## Tuning the maximum atomic spin moment of FeCuP (P-62m) by adjusting the pressure

Our target is a maximum atomic spin moment of 1.81 μB for FeCuP (P-62m), within 0.01 μB, and the setting to vary is the pressure. Each run is a PBE calculation in VASP 6.6.1. The calculations can only be run at a fixed set of settings, however: 0, 2, 4 and 6 GPa.

A first calculation at 2 GPa comes out at 1.89 μB. This is above the target, but one run alone cannot say in which direction to move. A second run at 4 GPa gives 1.85 μB. If the last two results are joined by a straight line, the target lies at about 6.0 GPa. The nearest setting available, 6 GPa, gives 1.81 μB. That lies within the tolerance, and no further runs are needed.